**Finding the pressure that gives Al2Co (Cmmm) a wanted lattice parameter c**

The task in this entry is to find the pressure at which the lattice parameter c of Al2Co (Cmmm) comes to 2.891 Å, with a tolerance of 0.003 Å. I use LDA in Quantum ESPRESSO. Calculations can be done at 0, 5, 10 and 15 GPa and at no other settings.

A first calculation at 0 GPa yields 2.913 Å.

With the value too high at this point, I use the fact that pressure usually shortens the lattice parameters. Accordingly I run 5 GPa next, which gives 2.890 Å. This meets the target of 2.891 Å within the tolerance, so no further run is needed.